The question addressed here is at which biaxial strain in the (001) plane the mean nearest-neighbour distance of NiPt3Si4 (Cmc2_1) comes to 2.3427 Å, allowing a deviation of 0.0010 Å. Calculations with PBEsol, run in VASP, are used to answer it. Runs can be carried out at -3, -2, -1 and 0 % and at no other settings.

At 0 %, the starting point, the calculation yields 2.3646 Å. The value so far was too high, and since stretching a crystal usually moves its atoms apart, the search moved to −1 %, which gave 2.3569 Å.

According to a linear estimate based on the last two runs, the target is reached at about −2.8 %. The nearest available setting is −3 %, where the result is 2.3425 Å. This is within the tolerance of the target, so the search ended here after three runs.